Task: find the strain along [100] under uniaxial stress at which Sn2Sb2Se5 (Cm) has a volume per atom of 29.22 Å³, give or take 0.03 Å³. Each run uses SevenNet-0 in SevenNet 0.13.0. Only a fixed set of settings is allowed: -3, -2, -1 and 0 %.

Run one, at -1 %, returns 29.57 Å³.

The current value is too high. It is known that stretching a crystal usually gives it more volume. This points towards -2 %, which gives 29.40 Å³.

A straight line through the last two runs reaches the target at about -3.1 %. The nearest setting available is -3 %. It gives 29.23 Å³.

This meets the target of 29.22 Å³. We stop here.

The table below lists every run described above, in the order in which they were made.

\begin{tabular}{lr}
\hline
strain (\%) & volume per atom (Å³) \\
\hline
-1 & 29.57 \\
-2 & 29.40 \\
-3 & 29.23 \\
\hline
\end{tabular}